The question here is at which pressure the volume per atom of NbC (rock salt) reaches 10.85 Å³, within 0.01 Å³, and calculations with PBEsol in Quantum ESPRESSO 7.5 are used to answer it. The search is confined to the settings 0, 1.5, 3 and 4.5 GPa, since these are the only ones at which a run can be made.

At 0 GPa, the starting point, the result is 11.00 Å³. It is known that pressure lowers the volume per atom. With the current value too high, this fixes the side on which the search must continue, and the run with 1.5 GPa returned 10.94 Å³.

The change was in the right direction but fell short, and a run at 3 GPa, further along, gives 10.90 Å³. On a linear estimate based on the last two runs the target lies at roughly 4.9 GPa. Of the settings available, 4.5 GPa comes closest, and there the result is 10.85 Å³. That is close enough to 10.85 Å³, so no further run is needed.